Search among 11 films with (001) faces for an ionisation energy of 5.524 eV, tolerance 0.100 eV. Each candidate run separately with r2SCAN in the unnamed code. Crystal structures: relaxed with PBEsol first. The values here were calculated on those.

Known from earlier runs: the band gap of each candidate. See the table.

| candidate | crystal structure | film | band gap (eV) |
|---|---|---|---|
| Hf2SeO3(001) | – | 10 Å, Se at the surface | 2.64 |
| Ge(001) | Cmcm | 19.8 Å, H-capped | 0.48 |
| GeTe(001) | P4/nmm | 4.4 Å | 0.51 |
| HfO2(001) | – | 10 Å, O at the surface | 4.18 |
| Ti3O5(001) | Cmcm | 5.0 Å | 1.21 |
| ZrS2(001) | P2_1/c | 9.3 Å | 1.35 |
| NiP2(001) | Pa-3 | 5.4 Å | 0.32 |
| SiGe(001) | C2/c | 11.1 Å, H-capped | 1.35 |
| HfGeO4(001) | I4_1/a | 10.5 Å | 4.43 |
| SrNiO2(001) | Cmcm | 7.4 Å | 0.63 |
| HfSe2(001) | P2_1/c | 6.5 Å | 1.44 |

We pick using a trend seen before in films with (001) faces. Those with a larger band gap mostly have a higher ionisation energy. The trend is not assumed beyond films with (001) faces.

First candidate: NiP2(001). Ionisation energy: 5.108 eV.

Too low a result points to a larger band gap, and GeTe(001), at 0.51 eV, is calculated next, yielding 4.419 eV.

Wrong direction with GeTe(001), despite its band gap. Keep searching. Under target, so larger band gap next. Candidate HfSe2(001), band gap 1.44 eV. Result: 6.312 eV.

Linear estimate for band gap: 1.05 eV. Ti3O5(001) is closest among those left, with 1.21 eV. Value 4.875 eV.

Under target, so larger band gap next. Candidate ZrS2(001), band gap 1.35 eV. Result: 5.574 eV.

This is the crystal we were looking for. The search ends.